Locating a target work function within a set of sheets that contain titanium

Among 12 sheets that contain titanium, we searched for one with a work function of 4.866 eV, within 0.030 eV, calculating one candidate at a time with VASP 6.6.1 at the PBE level. From earlier calculations, the mean nearest-neighbour distance is available for all candidates. These values are listed below.

```
candidate	mean nearest-neighbour distance (Å)
HfTiSe2S2	2.5091
TiVS4	2.3834
ZrHfTiSe6	2.6165
TiTa4S10	2.4608
ZrTiSe4	2.6073
ZrTiTaS6	2.4737
TiSnS4	2.4848
ZrTiMoS6	2.4575
TiMoSe2S2	2.4652
TiGeSe2S2	2.4749
ZrTiTe4	2.8227
ZrTiTeSe3	2.6347
```

Since earlier results for sheets that contain titanium show that a larger mean nearest-neighbour distance mostly goes with a smaller work function, the candidates are chosen with this in mind.

We began with TiGeSe2S2, whose work function comes out as 5.960 eV. As the result is too high, ZrTiTeSe3 was taken next because of its larger mean nearest-neighbour distance, 2.6347 Å, and it gives 5.086 eV. Being too high, this led us to a candidate with a larger mean nearest-neighbour distance, namely ZrTiTe4 (2.8227 Å), for which the calculation gives 4.877 eV. The target of 4.866 eV is met by ZrTiTe4, with 4.877 eV, after three runs.